This search goes through 13 crystals of space group Cmmm that contain ruthenium looking for a Young's modulus of 310.76 GPa within 6.00 GPa. The Young's modulus of each candidate comes from a separate PBEsol calculation in the unnamed code.

The table below lists the formation energy of each candidate, taken from earlier calculations.

```
candidate     formation energy (eV/atom)
CuRuMo2                           0.1457
TiAl5Ru6                         -0.6779
Al7Ru                            -0.1731
Al3CuRu2                         -0.5956
Nb2CuRu                          -0.0494
Ta2CuRu                          -0.0815
Al3CoRu2                         -0.6244
RuWO4                            -1.5924
Al3PtRu2                         -0.8626
V5Ru                             -0.2167
IrRuO4                           -1.0101
Pd2Ru3Si3Ge2                     -0.3926
TaNb3Ru4                         -0.2707
```

In earlier results for crystals of space group Cmmm that contain ruthenium, the Young's modulus was mostly lower where the formation energy was higher. We use that to pick the next candidate.

To begin, we calculate Al3CoRu2 and obtain 288.27 GPa. That is too low, so we move to a crystal with a lower formation energy: Al3PtRu2, at -0.8626 eV/atom. It gives 308.85 GPa. The result lies within the tolerance, which makes this crystal the answer.